The question was at which pressure GaCuO2 (R-3m) would have a mean nearest-neighbour distance of 1.875 Å, to within 0.001 Å. Calculations with PBEsol in ABINIT 10.8.3 were used to answer it. We were able to run the calculations at 0, 2.5, 5 and 10 GPa and at no other settings.

At 0 GPa, the first calculation gave 1.882 Å. At this point the value was too high. From physics, pressure usually brings the atoms closer together. Following this, 5 GPa was run next and gave 1.868 Å. A straight line through the last two runs reached the target at about 2.5 GPa. The nearest available setting was 2.5 GPa, which gave 1.875 Å. This result was close enough to the target of 1.875 Å, and the search was stopped after three runs.

Every calculation mentioned so far is shown in the table below, listed in the order in which it was run.

| pressure (GPa) | mean nearest-neighbour distance (Å) |
|---|---|
| 0 | 1.882 |
| 5 | 1.868 |
| 2.5 | 1.875 |